I search for the thickness of a hydrogen-capped film with (11-20) faces that gives Si3Ge (P3m1) an electron affinity of 2.7 eV, within 0.1 eV. The runs use PBE in Quantum ESPRESSO. The available runs cover 3.9, 7.8, 11.7 and 15.6 Å, with nothing in between.

My first run is at 15.6 Å. It gives 3.5 eV.

The first run was made at an extreme of the available settings, and the value obtained was too high. Only the settings on one side therefore remain, and 7.8 Å is taken next. It gives 3.2 eV.

Since the last step goes the right way without getting there, I try 3.9 Å, further on, and get 2.7 eV.

That is within the tolerance, and the search stops here.

For reference, this table collects every run from the text above, in the order in which I ran them.

| thickness (Å) | electron affinity (eV) |
|---|---|
| 15.6 | 3.5 |
| 7.8 | 3.2 |
| 3.9 | 2.7 |